At what thickness of a film with (11-20) faces does the ionisation energy of LiAlO2 (R-3m) reach 5.877 eV, to within 0.006 eV? This is answered with a series of PBEsol calculations in VASP. Calculations can be carried out only at 5.6, 8.4, 11.2 and 14 Å, so any answer is restricted to these settings.

The search begins with a run at 11.2 Å. The result is 5.856 eV. The result falls short of the target. To establish the direction, a further run is made at 8.4 Å, returning 5.876 eV. The result is close enough to 5.877 eV, and the search stops here after two runs.